### Tuning the refractive index of AlGaInN3 (P3m1): a search over biaxial strain in the (11-20) plane

The refractive index of AlGaInN3 (P3m1) is calculated at several values of biaxial strain in the (11-20) plane with PBE in VASP 6.6.1, until it reaches 2.794 to within 0.005. Calculations are available only at -1.5, -0.75, 0, +0.75 and +1.5 %.

A first run at 0 % yields 2.822.

The result exceeds the target, and a second point is needed to see which way to go. At +1.5 % the value is 2.882.

The last two runs, joined by a straight line, reach the target at approximately −0.70 %. The next run is therefore at −0.75 %, which gives 2.797.

As this is within the tolerance around the target, the search ends.